Selecting from films with (10-10) faces by surface energy

Which of 10 films with (10-10) faces has a surface energy of 2.0 J/m², within 0.1 J/m²? We calculate the surface energy candidate by candidate with r2SCAN in VASP. Before the search starts, we list the mean nearest-neighbour distance of each candidate from earlier calculations.

```
candidate,crystal structure,film,mean nearest-neighbour distance (Å)
ZrV2N3(10-10),P-3m1,5.2 Å,1.9029
PdIr5(10-10),P-3m1,4.7 Å,2.5798
MgTe(10-10),wurtzite,11.9 Å,2.7401
BaMg2(10-10),P6_3/mmc,17.0 Å,3.3390
CaCdPb(10-10),P-62m,13.3 Å,3.0765
ZrAl2(10-10),P6_3/mmc,4.6 Å,2.7232
CsCdBr3(10-10),P6_3/mmc,13.2 Å,2.9755
NbW2(10-10),CdI2 type,11.7 Å,2.6548
CdSe(10-10),wurtzite,3.7 Å,2.5825
BP(10-10),wurtzite,13.8 Å,1.9229
```

Among films with (10-10) faces, a larger mean nearest-neighbour distance has mostly gone together with a lower surface energy in earlier results, and the search makes use of this.

For CdSe(10-10), the first candidate, we obtain a surface energy of 0.3 J/m². To raise the result, we pick BP(10-10), whose mean nearest-neighbour distance is smaller at 1.9229 Å. The calculation gives 1.6 J/m². The result lies below the target. We move to a smaller mean nearest-neighbour distance and choose ZrV2N3(10-10) (1.9029 Å), which yields 2.0 J/m². That is within the tolerance, so the search has found its crystal.